Matching a density within crystals of space group Pm-3m

Target: a density of 15.24 g/cm³ ± 0.60 g/cm³, among 12 crystals of space group Pm-3m. Each density is calculated individually with LDA in the unnamed code. The mean atomic mass of each candidate is already known:

<table>
<tr><th>candidate</th><th>mean atomic mass (u)</th></tr>
<tr><td>W3N4</td><td>86.8</td></tr>
<tr><td>Os</td><td>190.2</td></tr>
<tr><td>F</td><td>19.0</td></tr>
<tr><td>In</td><td>114.8</td></tr>
<tr><td>Na3HSe</td><td>29.8</td></tr>
<tr><td>Na</td><td>23.0</td></tr>
<tr><td>Ta</td><td>180.9</td></tr>
<tr><td>Ca</td><td>40.1</td></tr>
<tr><td>Hg</td><td>200.6</td></tr>
<tr><td>Na3SbH</td><td>38.3</td></tr>
<tr><td>Ru</td><td>101.1</td></tr>
<tr><td>Bi</td><td>209.0</td></tr>
</table>

Among crystals of space group Pm-3m, a higher mean atomic mass has mostly gone with a higher density in earlier results. The search uses this to pick candidates. We start with Os. Its density comes out as 19.82 g/cm³. The result is above the target. We move to a lower mean atomic mass and try In (114.8 u), which gives 7.27 g/cm³. Joining the last two results by a straight line gives a mean atomic mass of about 162.7 u. Ta, with 180.9 u, is nearest among those left and yields 15.54 g/cm³. It is the crystal that was looked for, found after three runs.